This search looks for the biaxial strain in the (0001) plane that gives Ta4VWC6 (P3m1) a mean nearest-neighbour distance of 2.164 Å ± 0.002 Å. The runs are made with PBE in GPAW. Runs are possible only at -3.6, -2.4, -1.2 and 0 %.

The search starts at -2.4 %. The result is 2.176 Å.

So far the value is too high. It is known that stretching a crystal usually moves its atoms apart. This points to -3.6 % as the next setting. The result is 2.165 Å. This lies within the tolerance. The search ends after two runs.